We look for the biaxial strain in the (001) plane at which BaSrHfTiO6 (F-43m) has a density of 7.183 g/cm³, within 0.010 g/cm³, using PBEsol in VASP. Keep in mind that runs can be done only at -2.25, -1.5, -0.75 and 0 %.

Starting at 0 %, we get 6.963 g/cm³.

Our value is too low. It is known that stretching a crystal usually lowers its density. Following that, we try -0.75 % and obtain 7.038 g/cm³.

A straight line through the last two runs reaches the target at about -2.20 %. The nearest available setting is -2.25 %, which gives 7.189 g/cm³.

That is close enough to the target of 7.183 g/cm³, and the search stops.